This section looks for a crystal among 12 crystals that contain tantalum whose transverse speed of sound is 3.74 km/s, give or take 0.06 km/s. Candidates are calculated one by one with MACE-MPA-0 in MACE 0.3.16.

Each candidate's mean atomic mass is known in advance, as the following table shows.

```
candidate    structure  mean atomic mass (u)
HfTaCo4Ge4        Cmmm                    89
TaNbMo2           P2/m                   116
Ca2TiTaO6        Fm-3m                    40
TaWSi2          Pmc2_1                   105
Hf4TaNb2VN8       Fmm2                    78
Hf2TiTaO8           Pm                    59
TaNbMo            P3m1                   123
Dy2TaNbO8           P2                    61
Ta3NbN4O4           Cm                    63
CsLaTa2O6        Fm-3m                    73
LuTaSi2O8        I-4m2                    45
TaNb3C4           R-3m                    63
```

For crystals that contain tantalum, a higher mean atomic mass has mostly gone along with a lower transverse speed of sound in earlier results. That trend guides which candidate to try.

First up is Hf4TaNb2VN8, which gives 3.59 km/s.

Since the result is below the target, the next candidate should have a lower mean atomic mass. We pick CsLaTa2O6 (73 u), which gives 2.69 km/s.

Here the trend fails: CsLaTa2O6 lands further from the target, so factors other than the mean atomic mass must play a part. The search goes on. Since the result is below the target, the next candidate should have a lower mean atomic mass. We pick Ca2TiTaO6 (40 u), which gives 3.74 km/s.

That settles it: this is the crystal the search set out to find.